**Which of the crystals that contain sulfur reaches a target band gap**

Among 11 crystals that contain sulfur, we look for a crystal whose band gap equals 1.59 eV within 0.04 eV. Each candidate is calculated in turn with HSE06@PBE in GPAW. Before these calculations, the crystal structures are relaxed with PBE+D3(BJ). The following table gives the mean atomic mass of each candidate, available before the search.

```json
[
  {"candidate": "CdSnS2", "structure": "R3m", "mean atomic mass (u)": 73.81},
  {"candidate": "WMo3S8", "structure": "Cmcm", "mean atomic mass (u)": 60.68},
  {"candidate": "Cd3SeS2", "structure": "C2", "mean atomic mass (u)": 80.05},
  {"candidate": "SnSeS", "structure": "Pm", "mean atomic mass (u)": 76.58},
  {"candidate": "Bi4Se5S", "structure": "Pm", "mean atomic mass (u)": 126.28},
  {"candidate": "Bi2S3", "structure": "R-3m", "mean atomic mass (u)": 102.83},
  {"candidate": "ZnSnS2", "structure": "Cm", "mean atomic mass (u)": 62.05},
  {"candidate": "Mo2TeS3", "structure": "Pmn2_1", "mean atomic mass (u)": 69.28},
  {"candidate": "ZrPtS4", "structure": "P2/c", "mean atomic mass (u)": 69.09},
  {"candidate": "InSbS3", "structure": "C2/m", "mean atomic mass (u)": 66.55},
  {"candidate": "ZrS2", "structure": "P2_1/c", "mean atomic mass (u)": 51.78}
]
```

We rely on earlier results for crystals that contain sulfur, in which a higher mean atomic mass mostly accompanies a smaller band gap, to select among the candidates.

A first calculation for Bi4Se5S gives 0.68 eV.

This is too low, so we turn to a crystal with a lower mean atomic mass: Cd3SeS2, with 80.05 u, gives 1.24 eV.

To bring the value up, we select WMo3S8, whose mean atomic mass of 60.68 u is lower, and obtain 1.29 eV.

The value falls short of the target, and we choose ZrS2, whose mean atomic mass is lower at 51.78 u. It gives 1.58 eV.

With this result, the search finds the crystal that matches the target of 1.59 eV.